Goal: find the strain along [0001] under uniaxial stress at which GaAlAs2 (P3m1) has a band gap of 2.032 eV, give or take 0.008 eV. Method: PBE0 in VASP. These runs start from structures that PBEsol had already relaxed. For this check, the available settings are 0, +1.2, +2.4 and +3.6 %, so the answer has to come from one of those.

Starting at +2.4 % gives 2.122 eV. The value is above the target, but one run says nothing about the slope. A second run at +3.6 % gives 2.030 eV. That meets the target of 2.032 eV within the tolerance. The search is finished. For exactly 2.032 eV, interpolation between the runs gives roughly +3.57 %.